The target is an effective electron mass of 0.402 mₑ, within 0.010 mₑ. There are 9 crystals that contain magnesium to choose from. Candidates are calculated one by one, using TPSS in VASP. These calculations used fixed structures. They had been relaxed earlier with r2SCAN. The table below shows the band gap for each candidate. These values come from earlier calculations.

| candidate | band gap (eV) |
|---|---|
| MgZnCd2Te4 (Cm) | 1.312 |
| Mg2SiGeO6 (Cc) | 3.879 |
| Mg3Zn2CdTe6 (P31m) | 1.523 |
| Mg4SiGeO8 (P3m1) | 4.242 |
| MgSiAs2O8 (Amm2) | 2.447 |
| Y2MgP2Br2 (R3m) | 1.308 |
| MgAg2SnS4 (I-42m) | 0.741 |
| MgZnCd2Se4 (Cm) | 1.253 |
| MgSiP2O8 (Amm2) | 3.812 |

Among crystals that contain magnesium, a larger band gap mostly goes with a larger effective electron mass. Earlier results show this. We use it to pick the next candidate. The search begins with MgAg2SnS4. The effective electron mass is 0.168 mₑ. Too low. The next candidate needs a larger band gap. That is MgSiAs2O8, at 2.447 eV. Its result is 0.403 mₑ. The search ends here. This crystal is the one sought.